For Sc5In2N7 (C2/m), the task is to find the biaxial strain in the (010) plane at which the density comes to 5.419 g/cm³, give or take 0.010 g/cm³. The runs were done with SevenNet-0 in SevenNet. Since the calculations can only be done at -1.6, -0.8, 0, +0.8 and +1.6 %, the question really comes down to which of these settings gets closest.

The first run, at 0 %, gives 5.527 g/cm³. The current result is too high, and stretching a crystal usually lowers its density. Putting those two together, the next setting to try was +1.6 %. It gave 5.413 g/cm³. At +1.6 % the result is 5.413 g/cm³, which is within range of 5.419 g/cm³. So the search ends here, after two runs.